Among 11 crystals of space group P-42m, we looked for a crystal whose maximum zone-centre phonon frequency without LO shift came to 412.35 cm⁻¹, to within 20.00 cm⁻¹, running PET-MAD-S 1.6 in UPET 0.3.1 for one candidate at a time.

The table below gave the mean nearest-neighbour distance for every candidate, taken from earlier calculations.

| candidate | mean nearest-neighbour distance (Å) |
|---|---|
| Mg5Cd3S8 | 2.47 |
| Li6WGeS8 | 2.30 |
| Si14GeC | 2.23 |
| Al5Ga2AsN8 | 1.92 |
| B4Sb2AsP | 2.09 |
| Tl5CuSe8 | 2.59 |
| ScAlGa2N4 | 1.94 |
| In4As2PN | 2.38 |
| ScAl5Ga2N8 | 1.92 |
| Cu2AuAsSe4 | 2.43 |
| ScAl2GaN4 | 1.94 |

The choice was guided by earlier results for crystals of space group P-42m, where those with a larger mean nearest-neighbour distance mostly had a lower maximum zone-centre phonon frequency without LO shift.

Our first calculation was for B4Sb2AsP and gave a maximum zone-centre phonon frequency without LO shift of 737.56 cm⁻¹.

Since the result was above the target, we moved to a larger mean nearest-neighbour distance and took Mg5Cd3S8 (2.47 Å), which gave 394.48 cm⁻¹.

This was the crystal we wanted, so we stopped there.